# Searching crystals of space group R-3m that contain tellurium for a given longitudinal speed of sound

Problem: 13 crystals of space group R-3m that contain tellurium are candidates for a longitudinal speed of sound of 2.905 km/s, within 0.030 km/s. We calculate them one by one with PET-OMat-S in UPET 0.3.1.

Known beforehand is the mean atomic mass of every candidate:

\begin{tabular}{lr}
\hline
candidate & mean atomic mass (u) \\
\hline
Pb2TeS & 143.5 \\
ScTlTe2 & 126.1 \\
Sn8Te4SeS3 & 102.2 \\
Bi2TeSe & 156.1 \\
SnSb2Te2Se2 & 110.8 \\
ZnPbTe2 & 131.9 \\
LiVTe2 & 78.3 \\
Cu4GeTe5 & 96.5 \\
LiScTe2 & 76.8 \\
Ge8Te4SeS3 & 79.2 \\
GePb4Te5 & 153.9 \\
Pb8Te4SeS3 & 146.4 \\
SnPbTe2 & 145.3 \\
\hline
\end{tabular}

Use the trend found earlier for crystals of space group R-3m that contain tellurium: a higher mean atomic mass mostly means a lower longitudinal speed of sound. Candidate 1 is SnPbTe2, which gives 3.013 km/s. To bring the value down, we choose a higher mean atomic mass. Bi2TeSe has 156.1 u and gives 2.814 km/s. Linear estimate from the last two results: a mean atomic mass of about 151.2 u. The closest remaining candidate is GePb4Te5, at 153.9 u. It gives 2.922 km/s. Its value matches 2.905 km/s within the tolerance, so this is the crystal looked for.